For Ti3Al5 (Pmmm), the strain along [100] under uniaxial stress was sought at which the uniaxial stress equals 1.52 GPa, within 0.20 GPa. The answer was obtained from SevenNet-l3i5 calculations in SevenNet. Calculations are restricted to the settings -2, -1, +1 and +2 %, and no others can be run.

First, a run at −2 % was made, giving −1.56 GPa.

The run so far gave a value that is too low, and more stretching needs more tensile stress. This points towards +1 %, which was run next and gave 0.77 GPa.

A straight line through the last two runs reaches the target at about +2.0 %. The nearest available setting, +2 %, was run next and gave 1.58 GPa.

With this result the target of 1.52 GPa is reached within the tolerance, and the search was ended after three runs.

The table below gives every run mentioned above, in the sequence in which it was carried out.

```json
[
  {"strain (%)": -2, "uniaxial stress (GPa)": -1.56},
  {"strain (%)": 1, "uniaxial stress (GPa)": 0.77},
  {"strain (%)": 2, "uniaxial stress (GPa)": 1.58}
]
```